Here, PBEsol calculations in GPAW 26.7.0 locate the thickness of a film with (001) faces that gives LiCl (rock salt) a band gap of 5.920 eV to within 0.005 eV. Runs are possible at 7.7, 10.2, 12.8 and 15.4 Å only.

At 10.2 Å, the first calculation gives 5.895 eV. Too low so far. Since one run cannot show the direction, the search tries 15.4 Å next, which gives 5.922 eV. With this result inside the tolerance, the search concludes after two runs.